This search covered 10 crystals that contain aluminium and sought a formation energy of -0.3341 eV/atom, within 0.0300 eV/atom. Each candidate was calculated individually with PET-OMAD-S using UPET. Values of the volume per atom from earlier calculations were available for all candidates and are given below.

| candidate | structure | volume per atom (Å³) |
|---|---|---|
| Al2GaSb2As | I-4m2 | 26.74 |
| Al6AsN5 | Pm | 12.06 |
| ScAlN2 | I4_1/amd | 9.87 |
| Al5SbAs4 | Imm2 | 24.02 |
| Al3Ga3Sb2As4 | P3m1 | 24.76 |
| Al6SbAs4P | P3m1 | 23.39 |
| TaNbAl6 | P4/nmm | 15.62 |
| AlGa2BAs4 | P3m1 | 20.43 |
| Al3Ga5Au4 | P-43m | 18.37 |
| TiNb4AlC2 | P-6m2 | 14.51 |

The selection relied on a trend observed earlier for crystals that contain aluminium: where the volume per atom was larger, the formation energy was mostly higher as well. For AlGa2BAs4, calculated first, the formation energy came out as -0.1083 eV/atom. This result was too high, so a crystal with a smaller volume per atom was taken next: Al3Ga5Au4, with 18.37 Å³, gave -0.3138 eV/atom. The search among crystals ended here, as this candidate matched the target within the tolerance.